# Exercise: setting the mean nearest-neighbour distance of Be4CdTe5 (I-4m2) by changing the strain along [001] under uniaxial stress

We want to know at which strain along [001] under uniaxial stress the mean nearest-neighbour distance of Be4CdTe5 (I-4m2) comes to 2.4940 Å, allowing 0.0005 Å either way. r2SCAN calculations in the unnamed plane-wave code will tell us. You can only run the calculation at the following settings: -1.6, -0.8, 0, +0.8 and +1.6 %.

Starting at +1.6 %, we obtain 2.5035 Å.

At this point the result is too high, and stretching a crystal usually moves its atoms apart. The search therefore continues with +0.8 %, which yields 2.5008 Å.

That moved toward the target, but not far enough. The next run is further on, at −0.8 %, and gives 2.4960 Å.

Fitting a straight line through the last two runs gives about −1.47 % for the target. The next run is therefore at −1.6 %, the nearest available setting, and gives 2.4939 Å.

This lies within the tolerance of the target, so no further runs are needed.